Which of 10 crystals of space group R3m that contain nitrogen has a minimum direct gap of 4.808 eV, within 0.100 eV? To answer this, I calculated the minimum direct gap of one candidate after another with G0W0@PBEsol in VASP 6.6.1. Before these calculations, I relaxed all structures with PBEsol.

The mean atomic mass of each candidate is already known and is listed in the following table.

| candidate | mean atomic mass (u) |
|---|---|
| GaBN2 | 27 |
| MgGeN2 | 31 |
| MgSiN2 | 20 |
| ZnSiN2 | 30 |
| AgCNO | 37 |
| GaInN2 | 53 |
| NaCNO | 16 |
| InAlN2 | 42 |
| GaAlN2 | 31 |
| InBN2 | 38 |

To choose among the candidates, I relied on earlier results for crystals of space group R3m that contain nitrogen: in these, the minimum direct gap is mostly smaller where the mean atomic mass is higher.

The minimum direct gap of InAlN2, the first candidate, is 1.794 eV. The value is below the target. Moving to a lower mean atomic mass, I calculated GaBN2, whose mean atomic mass is 27 u, and found 4.821 eV. This crystal is therefore the one I was looking for.